Exercise: which of 9 crystals that contain gallium has a band gap of 5.732 eV, within 0.100 eV? The band gap is calculated with mBJ in VASP, one candidate at a time. Before these calculations, the structures had been relaxed with r2SCAN.

For every candidate we already know the mean atomic mass. The table gives it.

| candidate | mean atomic mass (u) |
|---|---|
| Ga2CdS4 (spinel) | 54 |
| GaInO3 (C2/m) | 47 |
| MnGaTe2I (P2/m) | 101 |
| Ga2InN3 (Imm2) | 49 |
| Ga4TeSeS2 (Fmm2) | 69 |
| Al2GaSb3 (Cc) | 81 |
| AlGa3SbAs3 (Cm) | 73 |
| Y2ScGaO6 (R3) | 39 |
| GaIn2Sb3 (Cc) | 111 |

What do earlier results tell us? For crystals that contain gallium, the band gap is mostly smaller when the mean atomic mass is higher. We pick candidates with this in mind.

Start with GaIn2Sb3. Its band gap is 0.410 eV. This is too low. So we pick a crystal with a lower mean atomic mass: Y2ScGaO6, with 39 u. It gives 5.739 eV. So this is the crystal we wanted. The search took two runs.